Adjusting share of N replaced by P to reach a set volume per atom for Al2GaInN4 (Pm)

This report covers a search for the share of N replaced by P that gives Al2GaInN4 (Pm) a volume per atom of 22.5 Å³ within 0.5 Å³, based on MACE-MPA-0 calculations in MACE. The available settings are limited to 0, 25, 50, 75 and 100 %, and no runs are possible in between.

A first run at 50 % gives a value of 16.2 Å³. Since the value is too low and one run does not show the trend, the next run is at 75 %. Result: 19.3 Å³. The change was in the right direction but too small, so 100 % is run next and gives 22.2 Å³. The search ends at 100 %, where the value is 22.2 Å³. Three runs were needed.